To identify which of 13 crystals that contain germanium has a formation energy of −0.50 eV/atom within 0.04 eV/atom, we calculate the candidates one at a time with MS1 in VASP 6.6.1. For each candidate, the volume per atom is known from earlier calculations and appears in the table below.

| candidate | volume per atom (Å³) |
|---|---|
| Si3GeN4O2 (P1) | 12.4 |
| Ir3Ge (I4/mcm) | 13.9 |
| SiGe3N4O2 (P1) | 13.3 |
| Pd3Ge (I4/mcm) | 14.6 |
| Ge2N2O (Cmc2_1) | 13.7 |
| GePbP2 (I-42d) | 24.0 |
| GeSnAs2 (I-42d) | 25.0 |
| Cd2SiGeP4 (I-4) | 22.0 |
| GePbAs2 (I-42d) | 26.3 |
| MgGeAs2 (I-42d) | 25.0 |
| MgGeP2 (I-42d) | 22.1 |
| Si9Ge (I-4) | 20.4 |
| MgGeN2 (I-42d) | 11.7 |

Among crystals that contain germanium, a larger volume per atom mostly goes with a higher formation energy in earlier results. We use this trend to choose the next candidate. For Cd2SiGeP4, the first candidate, we obtain a formation energy of −0.16 eV/atom. To bring the value down, we select Si9Ge, whose volume per atom of 20.4 Å³ is smaller, and obtain 0.01 eV/atom. Contrary to the rule of thumb, Si9Ge lands further from the target, which shows that volume per atom is not all that counts. The search goes on. Since the result is too high, the next candidate has a smaller volume per atom. For Pd3Ge (14.6 Å³), we obtain −0.50 eV/atom. This crystal meets the requirement, and no further candidates need checking.